### Tuning the density of Sc4InN5 (I4/m) by biaxial strain in the (100) plane

The study seeks the biaxial strain in the (100) plane at which Sc4InN5 (I4/m) has a density of 5.228 g/cm³, within 0.008 g/cm³. We run PBE in VASP 6.6.1 to find it. Runs are available at -2.4, -1.6, -0.8 and 0 % and at no other setting.

Our first run uses 0 % and returns 5.114 g/cm³.

It is known that stretching a crystal usually lowers its density. As the present result is too low, the search continues with −1.6 % and finds 5.225 g/cm³. This falls inside the tolerance, and no further run is needed.